Candidates: 11 crystals that contain molybdenum. The formation energy of each is calculated in turn with PET-OMat-S in UPET 0.3.1 until one reaches −0.265 eV/atom within 0.040 eV/atom.

Candidate volumes per atom from earlier calculations are tabulated below.

```
candidate	structure	volume per atom (Å³)
AlMo3	Pm-3n	15.25
Hf3Mo3CN5	P3m1	11.02
RhMo3	P-6m2	15.44
TiMo3N4	Pm-3m	10.02
TiWMoC2	R3m	11.83
ZrMo2N3	Immm	10.98
Ti2TaRu4Mo	P4/mmm	15.09
TiMo2N3	P-3m1	9.96
TaMo2	Fmmm	16.53
Ni3Ag3Mo2	Pm	14.59
ZrHfTi2Mo8	P3m1	17.55
```

Among crystals that contain molybdenum, volume per atom and formation energy mostly rise together in earlier results: a larger volume per atom goes with a higher formation energy. The search uses this.

Candidate 1: TaMo2. Result: −0.083 eV/atom. Since the value exceeds the target, AlMo3 is chosen next for its smaller volume per atom of 15.25 Å³. Result: −0.208 eV/atom. A straight line through the last two results places the target at a volume per atom of about 14.67 Å³. Of the remaining candidates, Ni3Ag3Mo2 is nearest, at 14.59 Å³, and gives 0.396 eV/atom. The result for Ni3Ag3Mo2 moved away from the target, contrary to the rule of thumb. The volume per atom is therefore not the only factor. The search continues. To bring the value down, a crystal with a smaller volume per atom is taken: TiMo2N3, at 9.96 Å³. Its result is −0.834 eV/atom. By a linear estimate from the last two results, the target lies at a volume per atom near 12.10 Å³. TiWMoC2, at 11.83 Å³, is the closest remaining candidate and gives −0.282 eV/atom. The target of −0.265 eV/atom is met by this crystal, and the search stops here.